Setting the entropy at 298 K of AgBr (rock salt) through adjustment of the pressure

Using Quantum ESPRESSO 7.5 with PBEsol, a series of runs is made to locate the pressure at which the entropy at 298 K of AgBr (rock salt) matches 48.2 J/(K·mol of atoms) to within 0.2 J/(K·mol of atoms). The set of permitted settings is limited to 2, 4, 6 and 8 GPa, and any run must use one of these.

Run one is made at 8 GPa and gives 46.2 J/(K·mol of atoms). Next is 4 GPa, which gives 48.3 J/(K·mol of atoms). It was chosen because the first run, at an extreme of the range, gave a value below the target, so only one side of the range was left to search. This falls within tolerance, so the search is complete after two runs.